The task is to locate the biaxial strain in the (0001) plane for which the density of KNbO3 (R3m) equals 4.612 g/cm³, with a tolerance of 0.010 g/cm³. All runs use PBEsol in SIESTA. Runs can be carried out at -1, 0, +1 and +2 %, and at no other settings.

For the first run, at 0 %, the value obtained is 4.676 g/cm³.

As the result is too high and stretching a crystal usually lowers its density, the search moves to +1 %. That run gives 4.611 g/cm³. That value is acceptable, and the search is complete.